**Finding the biaxial strain in the (0001) plane that gives Zn2SiSnO6 (R3) a target density**

Using rigid-ion Morse in LAMMPS, we looked for the biaxial strain in the (0001) plane at which the density of Zn2SiSnO6 (R3) equals 5.94 g/cm³ to within 0.01 g/cm³. The settings open to us are 0, +1, +2 and +3 %, and no runs are possible in between.

A first run at 0 % comes out at 6.13 g/cm³.
Our current value is too high. Physics points the way here: stretching a crystal usually lowers its density. Following that, we moved to +1 % and obtained 6.04 g/cm³.
From a straight line through the previous two points, the target should lie at roughly +2.1 %. Running at the nearest setting, +2 %, gives 5.94 g/cm³.
That is close enough to the target of 5.94 g/cm³, and no further runs are needed.

The table below lists every run described above, in the order they were carried out.

| strain (%) | density (g/cm³) |
|---|---|
| 0 | 6.13 |
| 1 | 6.04 |
| 2 | 5.94 |